We searched 9 crystals of four elements for one with a density of 5.02 g/cm³ (within 0.09 g/cm³). Candidates were calculated one after another with PBE+D3(BJ) in the unnamed plane-wave code. Each candidate's mean atomic mass was available before the search:

```
candidate     structure  mean atomic mass (u)
NbW2MoS8           Pmm2                    68
ZrHfTaSe6            Cm                   103
Ga4Te2SeS          P3m1                    81
Ga2Ag2TeSe3        P3m1                    90
Bi3Sb3Te5Se4         Cm                   130
TaNbWSe6             Cm                   104
InBiTe2S             Cm                   122
YAsTe2Se2         P-6m2                    96
Ge2SnSe3S3         P31m                    66
```

Among crystals of four elements, a higher mean atomic mass had mostly gone with a higher density in earlier results, and we chose candidates accordingly.

For InBiTe2S, the first candidate, the result was 6.97 g/cm³. This was too high, so a crystal with a lower mean atomic mass came next: Ga4Te2SeS, whose mean atomic mass is 81 u. It gave 5.06 g/cm³. It was within the tolerance, so this crystal was the one sought and the search stopped.